Search over shear strain between [001] and [110] for a target mean nearest-neighbour distance in TaCo2Ru (P4/mmm)

The question addressed here is what shear strain between [001] and [110] gives TaCo2Ru (P4/mmm) a mean nearest-neighbour distance of 2.6225 Å, within 0.0020 Å. It is answered by a sequence of PBE calculations in VASP 6.6.1. Calculations are available only at the following settings: 0, +1.5, +3 and +4.5 %.

The initial setting is +3 %, and the corresponding result is 2.6074 Å.

The result lies below the target. To establish the direction of the trend, a second run is performed at +4.5 %, with the result 2.5935 Å.

A linear estimate based on the last two results places the target near +1.4 %. The closest setting that can be used is +1.5 %, and it yields 2.6213 Å.

The result is within the tolerance, so no further run is needed. In total, three runs were made.